The aim was a band gap of 0.719 eV for Sb2TeSe2 (single layer), to within 0.006 eV, by adjusting the strain along the line at right angles to a shortest lattice vector under uniaxial stress. The calculations used PBE in VASP 6.6.1. It should be said that the calculations are restricted to 0, +0.75, +1.5 and +2.25 %.

At +1.5 %, the calculation gives 0.675 eV. This falls short of the target. To find out which direction raises it, a second run at +0.75 % was made, giving 0.723 eV. That is close enough to the target of 0.719 eV, and the search concludes after two runs. By interpolating the calculated results, the setting for exactly 0.719 eV comes out at approximately +0.813 %.